Problem: which of the 11 crystals that contain gallium has a band gap of 1.3 eV, to within 0.1 eV? The band gap is calculated with PBEsol in the unnamed plane-wave code, one candidate at a time. The following table lists the volume per atom for each candidate, taken from earlier calculations.

```
candidate	volume per atom (Å³)
GaCd2AgSe4 (I-42m)	26.174
Sc2GaInSiO8 (Cm)	11.338
Y2GaInN4 (R-3m)	12.595
GaInTe3 (C2/m)	30.542
Ga4PN3 (P3m1)	13.280
AlGa3In2P6 (Cm)	21.989
GaIn3Sb3N (Pm)	27.161
ZnAlGaO4 (R3m)	10.318
Ga3AsP2 (Imm2)	20.912
Ga2In2SbP3 (Cm)	24.630
Sc3GaInN5 (Imm2)	11.118
```

We are guided by earlier results for crystals that contain gallium: where the volume per atom is larger, the band gap is mostly smaller.

Starting with GaInTe3, the calculated band gap is 0.0 eV. Too low. We therefore take Ga3AsP2, whose volume per atom is smaller (20.912 Å³), and obtain 1.3 eV. This is the crystal we were looking for, so the search ends here.